## Setting the density of Cd4HgTe5 (I-4) by varying the biaxial strain in the (001) plane

Which biaxial strain in the (001) plane gives Cd4HgTe5 (I-4) a density of 6.181 g/cm³, within 0.006 g/cm³? We address this with PBEsol calculations in the unnamed plane-wave code. Calculations are available only at -1, 0, +1 and +2 %.

Our first run uses 0 % and returns 6.252 g/cm³. The result to date is too high. The next step follows from the fact that stretching a crystal usually lowers its density. Setting +1 % gives 6.214 g/cm³. A straight line through the last two runs reaches the target near +1.9 %. The nearest available setting is +2 %. It gives 6.180 g/cm³. It matches 6.181 g/cm³ within the tolerance. The search ends after three runs.